This entry records a search for the biaxial strain in the (0001) plane that brings the volume per atom of InCuO2 (P6_3/mmc) to 12.7 Å³, with a tolerance of 0.1 Å³. Each run uses LDA in SIESTA. Runs can be carried out at -3.6, -2.4, -1.2 and 0 %, and nowhere in between.

The first run, at 0 %, gives 13.3 Å³. At this stage the result is too high. It is known that stretching a crystal usually gives it more volume, so the search moved to −2.4 %, which gave 12.9 Å³. A linear estimate from the last two runs puts the target at roughly −3.6 %. The closest setting available is −3.6 %, and it gives 12.7 Å³. This meets the target within the tolerance, so the search is complete after three runs.